## Searching over the strain along [100] under uniaxial stress for a target uniaxial stress in CaCo2O4 (Pnma)

We look for the strain along [100] under uniaxial stress that brings the uniaxial stress of CaCo2O4 (Pnma) to -2.66 GPa, with a tolerance of 0.30 GPa, using PET-OMat-S calculations in UPET 0.3.1. The set of available settings is limited to -1, -0.5, +0.5 and +1 %.

The first run, at -0.5 %, gives -1.20 GPa.

Our value is too high. It is known that more stretching needs more tensile stress, so the search continues with -1 %. This gives -2.54 GPa.

As this falls within the tolerance, we stop the search, having made two runs in total.